**Which of the crystals that contain chlorine meets the shear modulus requirement**

The task is to find which of 10 crystals that contain chlorine has a shear modulus of 29.4 GPa, within 0.8 GPa. We calculate the shear modulus one candidate at a time with LDA in SIESTA.

The following table gives the volume per atom of the candidates, taken from earlier calculations.

```
candidate    structure  volume per atom (Å³)
Mg4AsBr3Cl2      P-62m                  25.3
LiCl         rock salt                  15.4
Na4H3Cl          Pm-3m                  16.3
PbBiClO2          Cmcm                  18.8
LiCuBrCl            Pm                  20.3
Cu4BrCl3         P-43m                  18.8
Li3BrCl2        I4/mmm                  16.8
Li6BrClO2       P4/mmm                  11.4
Li6IBrCl4         Cmmm                  18.0
Hf2BrN2Cl          R3m                  16.7
```

For crystals that contain chlorine, earlier results link a larger volume per atom to a lower shear modulus in most cases, and the search follows this trend.

Starting with Li6IBrCl4, we obtain 23.6 GPa. The value undershoots, so we select Na4H3Cl, whose volume per atom of 16.3 Å³ is smaller. This gives 19.7 GPa. The result for Na4H3Cl moves away from the target, against the rule of thumb, so volume per atom is not the only factor. The search continues. To raise the value, we pick a crystal with a smaller volume per atom, Li6BrClO2 at 11.4 Å³. It gives 45.2 GPa. A linear estimate places the target at about 14.4 Å³ in volume per atom, so we run LiCl, whose volume per atom of 15.4 Å³ is nearest. The result is 29.9 GPa. This crystal meets the target of 29.4 GPa, so the search ends after four runs.